The question is which of 16 crystals of space group I4/mmm reaches a volume per atom of 19.77 Å³, to within 0.40 Å³. Each candidate is calculated separately with MACE-MPA-0, using MACE. The following table shows each candidate with its known mean atomic mass.

| candidate | mean atomic mass (u) |
|---|---|
| CoPd8 | 101.14 |
| Sc2Ga4FeGe2 | 63.32 |
| Sc2Ga2P3N | 42.04 |
| AuSn3 | 138.28 |
| K2MgF4 | 25.50 |
| BaCaPd4As4 | 90.28 |
| Co2Cu | 60.47 |
| Ca2ZnBN3 | 28.34 |
| Hf4NbN5 | 87.69 |
| W2MoN3 | 84.28 |
| YFe2B2 | 44.44 |
| EuRh2As2 | 101.52 |
| Mn2FeCo5 | 57.55 |
| Mg2InPO2 | 37.73 |
| HoFe2Sn2 | 102.81 |
| Nb8Sn | 95.77 |

To decide which candidate to try, we use what is known about crystals of space group I4/mmm. Earlier results show that those with a higher mean atomic mass mostly have a larger volume per atom.

Starting with YFe2B2, we obtain 12.42 Å³.

Too low. Following the rule of thumb, we pick EuRh2As2, with a higher mean atomic mass of 101.52 u. The result is 19.91 Å³.

This result is within the tolerance, so this is the crystal being sought.